## Tuning the minimum direct gap of SrMgH4 (Cmc2_1) by pressure

We looked for the pressure at which SrMgH4 (Cmc2_1) has a minimum direct gap of 4.833 eV, to within 0.020 eV, using mBJ in VASP 6.6.1. The structures used here had been relaxed beforehand with PBE. Runs were only possible at 0, 2, 4 and 6 GPa.

Starting at 0 GPa, we obtained 4.954 eV.

After the first run at the end of the range gave too high a value, the only settings left were on one side of it. We ran 4 GPa next. The result was 4.724 eV.

From a linear estimate through the last two runs, the target lay at about 2.1 GPa. We ran the nearest available setting, 2 GPa, and got 4.845 eV.

It lay within the tolerance, and the search stopped there.